# Finding a target linear thermal expansion coefficient at 300 K among crystals that contain germanium

Among 9 crystals that contain germanium, one with a linear thermal expansion coefficient at 300 K of 2.70 ×10⁻⁶/K, within 0.50 ×10⁻⁶/K, is sought. Calculations use PET-OMAD-S in UPET, for one candidate at a time.

The table below gives the formation energy of every candidate. These values come from earlier calculations.

| candidate | structure | formation energy (eV/atom) |
|---|---|---|
| BaScGeH | P-6m2 | -0.588 |
| Si4GeC3 | P-43m | 0.165 |
| MgGeN2 | I-42d | -0.686 |
| CdGeN2 | R3m | 0.199 |
| V3Ge | Pm-3n | -0.382 |
| ZrPtGe | half-Heusler | -1.036 |
| Ba3Al3Si2GeH3 | R3 | -0.500 |
| PtGe2 | fluorite | -0.361 |
| SiGe | P3m1 | 0.012 |

Earlier results for crystals that contain germanium show that those with a higher formation energy mostly have a smaller linear thermal expansion coefficient at 300 K. This guides the choice of candidate.

1. For Si4GeC3, the first candidate, the linear thermal expansion coefficient at 300 K is 1.95 ×10⁻⁶/K.
2. This lies below the target. We therefore try PtGe2, whose formation energy is lower, at -0.361 eV/atom. Its result is 12.80 ×10⁻⁶/K.
3. The value exceeds the target. A higher formation energy is called for. SiGe has 0.012 eV/atom and gives 3.55 ×10⁻⁶/K.

No crystal was found. The window for the formation energy was 0.012 eV/atom to 0.165 eV/atom. This window follows from the data and from the rule behind the search. None of the untried candidates falls inside it. The closest result was 1.95 ×10⁻⁶/K, for Si4GeC3.